## Screening crystals that contain lithium by their band gap

Calculations with PBEsol in VASP 6.6.1 are used to identify which of 14 crystals that contain lithium reaches a band gap of 1.555 eV, within 0.100 eV, by taking the candidates one at a time.

We already have the mean atomic mass for all candidates, and it is listed below.

```
candidate       structure  mean atomic mass (u)
LiHS               Pmc2_1                  13.3
LiGaW2O8             P2/c                  47.7
LiAg3          Cu3Au type                  82.6
Li4TiS4             I-42m                  22.7
Li4TaNbVBiO12          R3                  37.7
Li2TlSe2           I4/mmm                  75.2
Ba3LiRuO6            R-3c                  56.0
LiNi            CsCl type                  32.8
LiAgS                Pnma                  49.0
NaLiCu2Se2           P4mm                  52.5
Li4CdP2              R-3m                  28.9
KLiH2O2                Pm                  13.3
RbLiSO               P3m1                  35.1
LiGaO2           P4_12_12                  27.2
```

In earlier results for crystals that contain lithium, a higher mean atomic mass has mostly been accompanied by a smaller band gap. We use this trend to decide which of the candidates to examine.

For the first candidate, LiGaO2, the band gap is found to be 3.274 eV. Being above the target, the result points toward a higher mean atomic mass, so we calculate NaLiCu2Se2 (52.5 u) and find 0.311 eV. A linear estimate from the last two results places the target at a mean atomic mass of roughly 41.9 u. Among those left, Li4TaNbVBiO12, with 37.7 u, is nearest, and its result is 1.585 eV. Because this result meets the target of 1.555 eV within the tolerance, this crystal is the one the search was after.